# W7Mo (P-4m2) and strain along [001] under uniaxial stress: a step-by-step search for a wanted uniaxial stress

The task is to find the strain along [001] under uniaxial stress at which W7Mo (P-4m2) has a uniaxial stress of 6.727 GPa, give or take 0.700 GPa. We use PET-OMAD-S in UPET and try one setting after another. Only -1.6, -0.8, +0.8 and +1.6 % are available as settings for the runs, and any answer must be chosen from among them.

A first run at +0.8 % gives us 3.484 GPa. Because the current value is too low, we need to push it the other way. Here a basic physical fact helps: more stretching needs more tensile stress. Following it, we choose +1.6 % and obtain 6.753 GPa. This is close enough to 6.727 GPa to count as a match, so no further runs are needed. In total we made two runs. For a more precise answer, interpolation between the runs puts exactly 6.727 GPa at about +1.594 %.